### Finding a given net spin moment per atom among crystals that contain molybdenum

Which of 8 crystals that contain molybdenum comes to a net spin moment per atom of 0.458 μB, give or take 0.020 μB? To find out, PBEsol calculations in the unnamed code are run for one candidate at a time.

For each candidate the density of states near the Fermi level is already known from earlier calculations, and these values are collected in the following table.

| candidate | structure | DOS within 0.2 eV of the Fermi level (states/eV per atom) |
|---|---|---|
| Ni3Ag4Mo | R3m | 0.98 |
| CoIrMo | Imma | 1.31 |
| Zr2VMo2N5 | R3m | 0.54 |
| NbCo4Mo | C2/m | 1.32 |
| ErNbMo2 | P2/m | 1.80 |
| CoRu6Mo3 | P3m1 | 0.98 |
| Fe2Mo2N | P4/mmm | 0.94 |
| ZrTiMo2N4 | P3m1 | 0.47 |

Among crystals that contain molybdenum, a higher density of states near the Fermi level has generally gone together with a larger net spin moment per atom in earlier results, which helps to decide which candidate to try.

1. First to be calculated is CoRu6Mo3, which comes out at 0.133 μB.
2. To bring the result up, a crystal with a higher density of states near the Fermi level is needed, and ErNbMo2, with a density of states near the Fermi level of 1.80 states/eV per atom, gives 0.677 μB.
3. A linear estimate through the previous two points places the target at a density of states near the Fermi level near 1.47 states/eV per atom. Of the untried candidates, NbCo4Mo with 1.32 states/eV per atom lies closest and comes out at 0.430 μB.

After three runs, the closest result remains that of NbCo4Mo, at 0.430 μB. The search rule and the values obtained so far indicate that the wanted crystal has a density of states near the Fermi level between 1.32 states/eV per atom and 1.80 states/eV per atom, and as no untried candidate lies in that range, the search ends without a match.